# Crystals of space group Pmn2_1: search by maximum zone-centre phonon frequency without LO shift

This section searches 9 crystals of space group Pmn2_1 for a maximum zone-centre phonon frequency without LO shift of 951 cm⁻¹ within 6 cm⁻¹, calculating one candidate after another with SevenNet-0 in SevenNet 0.13.0.

For each candidate, the mean nearest-neighbour distance is available from earlier calculations. The values are these:

| candidate | mean nearest-neighbour distance (Å) |
|---|---|
| Zn2TeSe | 2.54 |
| Pd2SiGe | 2.49 |
| Pt2SiGe | 2.46 |
| NiRuSi2 | 2.40 |
| PtIrSi2 | 2.41 |
| NiPdGe2 | 2.45 |
| LuTaO4 | 1.95 |
| Ni2SiGe | 2.34 |
| Ti2Pd2SiGe | 2.52 |

In earlier results for crystals of space group Pmn2_1, the maximum zone-centre phonon frequency without LO shift mostly falls as the mean nearest-neighbour distance rises: a larger mean nearest-neighbour distance goes with a lower maximum zone-centre phonon frequency without LO shift. The candidates are chosen accordingly.

1. NiPdGe2 is calculated first. Its maximum zone-centre phonon frequency without LO shift is 229 cm⁻¹.
2. The result falls short of the target. The next candidate has a smaller mean nearest-neighbour distance: Ni2SiGe (2.34 Å), giving 339 cm⁻¹.
3. Too low. Next: LuTaO4, with a smaller mean nearest-neighbour distance (1.95 Å). Result: 949 cm⁻¹.

With this result the crystal matches the target of 951 cm⁻¹ within the tolerance, and the search stops.